Going through crystals of space group P3m1 to match an effective hole mass

Here we have 15 crystals of space group P3m1, and we want the one whose effective hole mass is 0.197 mₑ, give or take 0.010 mₑ. The effective hole mass of each candidate gets calculated with PBE+D3(BJ) in CP2K 2026.2, one after the other. One thing to keep in mind is that the structures were relaxed beforehand with a different method, PBEsol.

Here is the minimum direct gap for every candidate, taken from earlier calculations:

\begin{tabular}{lr}
\hline
candidate & minimum direct gap (eV) \\
\hline
Al3AsP2 & 2.40 \\
Zn2CdTeSe2 & 0.59 \\
Zn3TeSeS & 0.48 \\
MgZnCdTe3 & 1.08 \\
Zn3Cd2HgTe6 & 0.40 \\
MgZnCdS3 & 1.79 \\
AlGaInP3 & 1.22 \\
ZnCd7Te8 & 0.71 \\
MgZn2TeSe2 & 0.84 \\
ZnCd7Se8 & 0.65 \\
ZnCdHgTe3 & 0.33 \\
AlIn5As3P3 & 0.35 \\
Zn3Cd2HgS6 & 0.77 \\
Al4Ga2As5P & 1.06 \\
AlGaInN3 & 0.80 \\
\hline
\end{tabular}

Because earlier results for crystals of space group P3m1 show a larger minimum direct gap mostly paired with a larger effective hole mass, the minimum direct gap guides which candidate to try.

1. First up is MgZnCdTe3, at 0.232 mₑ.
2. The result exceeds the target, and the search turns to a smaller minimum direct gap. The choice is MgZn2TeSe2, at 0.84 eV, which yields 0.249 mₑ.
3. Here the rule of thumb fails, since MgZn2TeSe2 ends up further from the target, so something besides the minimum direct gap plays a part. As the result exceeds the target, we turned to ZnCd7Se8, whose minimum direct gap is smaller (0.65 eV). The calculated value is 0.196 mₑ.

This is the crystal that meets 0.197 mₑ, and we stop.